Calculations with vdW-DF2 in SIESTA determine the volume per atom of 9 crystals of space group C2/m that contain oxygen, one at a time, until one comes to 10.3 Å³, within 0.2 Å³.

The mean atomic mass is already known for each candidate:

```
candidate  mean atomic mass (u)
Hf2In2O7                     64
Al2O3                        20
Zn2As2O7                     36
ZnSiO3                       28
In2Si2O7                     36
Zn2P2O7                      28
Ta2Zn2O7                     55
Hf3TiO8                      59
TiSi3O8                      22
```

Among crystals of space group C2/m that contain oxygen, a higher mean atomic mass has mostly gone with a larger volume per atom in earlier results. The search uses this to pick the next candidate. For Zn2P2O7, the first candidate, the volume per atom comes out as 11.5 Å³. This is too high, so a crystal with a lower mean atomic mass is next: Al2O3, at 20 u. It gives 10.1 Å³. This crystal meets the target of 10.3 Å³, so the search stops here.